This section asks one question. What biaxial strain in the (0001) plane gives Si7SnC8 (P3m1) a strain normal to the plane of 1.003 %, within 0.090 %? Runs with GFN1-xTB in tblite settle it. Only the settings -2.4, -1.2, +1.2 and +2.4 % are available for runs.

A first run at +1.2 % gives -0.437 %.

The current result is too low. Because a crystal that is stretched in a plane usually gets thinner across it, the search turned to -2.4 %, which gave 0.975 %. This is within the tolerance, and the search ends.